The aim is to find the pressure at which the lattice parameter c of TiS2 (R-3m) reaches 17.42 Å, within 0.06 Å. This is determined by calculations with rev-vdW-DF2 in VASP. Calculations are available only at the following settings: 0, 1, 2, 3 and 4 GPa.

At 0 GPa, the first run yields 18.62 Å. It is known that pressure usually shortens the lattice parameters. As the value was too high, the search moved to 2 GPa, and the result was 17.96 Å.

A straight line through the last two runs reaches the target at about 3.6 GPa. The nearest available setting is 4 GPa, which gives 17.46 Å. This meets the target within the tolerance. In total, three runs were needed.